Goal: find among 11 crystals that contain antimony one with a mean nearest-neighbour distance of 2.4215 Å within 0.0200 Å. Candidates are calculated one after another using PBE+D3(BJ) in GPAW 26.7.0. The mean atomic mass is already known for every candidate:

\begin{tabular}{lrr}
\hline
candidate & structure & mean atomic mass (u) \\
\hline
Al3SbAsP & Cm & 51.43 \\
InSb & zinc blende & 118.29 \\
FeSbS4 & P-6m2 & 50.97 \\
TaSbAs2I2 & P-6m2 & 117.73 \\
NaSbTeSe & Pmn2\_1 & 87.83 \\
BiSbS2Br2 & Pmn2\_1 & 92.44 \\
Al4SbAsP2 & Pmm2 & 45.82 \\
Li2BiSbS4 & P4/mmm & 59.11 \\
AgSbBr2F2 & P4mm & 71.24 \\
GaSbBr & P-3m1 & 90.46 \\
Al3SbAs2 & Imm2 & 58.76 \\
\hline
\end{tabular}

Guide for this search: among crystals that contain antimony, those with a higher mean atomic mass mostly have a larger mean nearest-neighbour distance. This comes from earlier results.

Li2BiSbS4 is calculated first. It gives 2.6574 Å.

The result is above the target. Al4SbAsP2 has a lower mean atomic mass (45.82 u) and is tried next. It gives 2.4279 Å.

This is the crystal the search was for. The search ends.